**Screening crystals of space group R3m that contain silicon by volume per atom: a guide for beginners**

Our question is which of 10 crystals of space group R3m that contain silicon has a volume per atom of 13.436 Å³, allowing a tolerance of 0.500 Å³. We calculate the volume per atom with r2SCAN in VASP, one candidate after another. The table below gives the mean atomic mass of each candidate, a value we already know before the search begins.

| candidate | mean atomic mass (u) |
|---|---|
| Si5Ge6Sn3 | 66.6 |
| Si4SnC5 | 29.1 |
| SiGe | 50.4 |
| MoSiC2 | 37.0 |
| Si3Ge2Sn5 | 82.3 |
| TlSiP | 87.8 |
| Si12GeSn | 37.7 |
| ZrWSiC | 78.8 |
| CoNi2Ru2Si10 | 44.0 |
| Co2Ni2PtSi10 | 47.4 |

For crystals of space group R3m that contain silicon, earlier results suggest that a higher mean atomic mass usually goes together with a larger volume per atom. This gives us a useful hint about which candidate to try next. Our first choice is SiGe. Its volume per atom turns out to be 21.351 Å³. To bring the value down toward the target, we pick a crystal with a lower mean atomic mass, namely Si4SnC5 with 29.1 u. It yields 11.413 Å³. Estimate by straight line: mean atomic mass ≈ 33.4 u. Next MoSiC2 (37.0 u): 11.620 Å³. The result is too low. Following our rule, we turn to CoNi2Ru2Si10, which has a higher mean atomic mass of 44.0 u, and obtain 13.579 Å³. With this result we have found the crystal we were after, and no further calculations are needed. In total, the search for 13.436 Å³ took four runs.